Using PBEsol in CP2K, the band gap is calculated for candidates from 13 crystals of space group Fd-3m in turn until one lies within 0.1 eV of 3.2 eV.

Earlier calculations give the mean nearest-neighbour distance for every candidate, as shown in the following table.

```
candidate  mean nearest-neighbour distance (Å)
NaSbP2                                  3.0597
Y2Ti2O7                                 2.0156
Sc2Ti2O7                                1.9808
Os2Bi2O7                                2.0617
TiO2                                    1.8068
SnS2                                    2.6125
RbSbP2                                  3.0676
Ge3N4                                   1.9508
SnO2                                    1.9313
KSbP2                                   3.0659
TaAgO3                                  2.0964
CsGaO2                                  2.2503
AgNbO3                                  2.1099
```

The candidates are crystals of space group Fd-3m. For such crystals of space group Fd-3m, earlier results link a larger mean nearest-neighbour distance with a smaller band gap in most cases. The choice relies on this link.

Starting with Sc2Ti2O7, the result is 2.3 eV.

The value falls short of the target, so the search moves to a smaller mean nearest-neighbour distance. TiO2, at 1.8068 Å, gives 3.2 eV.

With this result the target of 3.2 eV is met, and the search stops after two runs.